## Setting the melting point of HfAl3 (I4/mmm) through the pressure

For HfAl3 (I4/mmm), the pressure is sought at which the melting point comes to 2281 K within 30 K. The runs use r2SCAN in VASP 6.6.1. Melting points come from a machine-learned potential, with a correction to r2SCAN. Calculations are available only at the following settings: 0, 2.5, 5 and 10 GPa.

The first run, at 2.5 GPa, gives 1946 K. A second run is needed to find the direction, since the value is too low. At 0 GPa it gives 1774 K. A straight line through the last two runs reaches the target at about 7.4 GPa. The nearest available setting, 5 GPa, gives 2051 K. The last two runs, joined by a straight line, meet the target at about 9.2 GPa. The run at 10 GPa, the nearest available, gives 2285 K. The value falls inside the tolerance around the target, 2281 K, and the search ends.